Among 10 crystals that contain nitrogen, we want one whose minimum direct gap is 2.29 eV, within 0.10 eV. The minimum direct gap is calculated for each candidate in turn, with TPSS in VASP. The crystal structures had been relaxed beforehand with PBEsol.

The mean atomic mass of each candidate is already known and is listed below.

| candidate | mean atomic mass (u) |
|---|---|
| RbYCdN2 (P-4m2) | 63.0 |
| ScAlN2 (P-4m2) | 25.0 |
| Sc4AlInN6 (Cm) | 33.8 |
| Sc2InN3 (I4/mmm) | 41.1 |
| AlGaB2N4 (Cm) | 21.8 |
| Y2ScGaN4 (R3m) | 43.6 |
| Mg2SiSnN4 (I-4) | 31.4 |
| CaZn2N2 (P-3m1) | 39.8 |
| ScAl4InN6 (Cm) | 29.3 |
| Si2GeN4 (P2_1/m) | 26.4 |

Among crystals that contain nitrogen, those with a higher mean atomic mass mostly have a smaller minimum direct gap, judging by earlier results. That shapes which candidate we try.

1. We start with AlGaB2N4. Its minimum direct gap is 3.94 eV.
2. The result is above target, so a higher mean atomic mass is called for. CaZn2N2 has 39.8 u and comes out at 0.73 eV.
3. A straight line through the last two results puts the target at a mean atomic mass of about 31.1 u. Of the crystals left, Mg2SiSnN4 comes nearest, at 31.4 u, and it gives 2.47 eV.
4. Linear estimate from the last two results: a mean atomic mass of about 32.3 u. Among the candidates left, Sc4AlInN6 is closest (33.8 u) and gives 1.43 eV.

That wraps up the search. Going by the results so far and the rule we used to guide it, the crystal we want should have a mean atomic mass between 31.4 u and 33.8 u, but none of the untried candidates falls in that range. The closest result was Mg2SiSnN4's, at 2.47 eV.